For MnFeCoNi (P4mm), the share of Fe replaced by Cu that brings the net spin moment per atom to 1.27 μB within 0.06 μB was sought through calculations with PBEsol in the unnamed code. The crystal structures had previously been relaxed with PBE. Runs are restricted to the settings 0, 25, 50, 75 and 100 %.

The first run, at 0 %, gave 2.16 μB.

With the first run placed at the end of the range and its value found to be too high, the settings on one side were excluded. The calculation at 50 % followed and gave 1.64 μB.

By a linear estimate, the target is reached at about 86 %. The run at the nearest setting, 75 %, yielded 1.31 μB.

This result is within the tolerance, so the search was concluded.